# Finding the biaxial strain in the (0001) plane at which VAl (WC type) reaches a given Fermi velocity

Consider VAl (WC type). Calculations with r2SCAN in Quantum ESPRESSO 7.5 are used to find the biaxial strain in the (0001) plane at which its Fermi velocity equals 3.905 ×10⁵ m/s, to within 0.004 ×10⁵ m/s. The crystal structures used here had been relaxed beforehand with another method, PBEsol. The setting cannot be varied freely here, because results can be obtained at 0, +1.5, +3 and +4.5 % and at no other values.

At 0 %, the starting point, the result is 3.987 ×10⁵ m/s. The first run sat at the very edge of the available settings, and its value came out too high. That leaves only one direction in which to move, so the next run uses +3 %. The result is 3.907 ×10⁵ m/s. The result lies within the tolerance, and the search for 3.905 ×10⁵ m/s is complete after two runs.